Selecting from crystals of two elements by maximum instantaneous d-shell moment

One candidate at a time, calculations with PBEsol+DMFT in w2dynamics determine the maximum instantaneous d-shell moment until one of 9 crystals of two elements gives 0.71 μB within 0.05 μB. The crystal structures come from an earlier relaxation with a different method, r2SCAN. The DMFT results are for the paramagnetic state at 600 K.

The following table gives the maximum lasting d-shell moment of each candidate from earlier calculations.

| candidate | structure | max. lasting moment of a d shell (μB) |
|---|---|---|
| AlRh | CsCl type | 0.0 |
| AlPd4 | I4/m | 0.0 |
| AlNi4 | I4/m | 0.2 |
| In2Rh | antifluorite | 0.0 |
| CrRh3 | Cu3Au type | 2.0 |
| TiS | NiAs type | 0.2 |
| V3Mo | Cmcm | 0.4 |
| PdPt | P4/mmm | 0.1 |
| TiZn | CsCl type | 0.2 |

In earlier results for crystals of two elements, the maximum instantaneous d-shell moment is mostly larger when the maximum lasting d-shell moment is larger. The candidates are chosen with this in mind.

1. A calculation for CrRh3, the first candidate, gives a maximum instantaneous d-shell moment of 2.83 μB.
2. Since the value lies above the target, the search picks AlPd4, whose maximum lasting d-shell moment of 0.0 μB is smaller. It gives 0.68 μB.

The crystal therefore fits the target, which ends the search.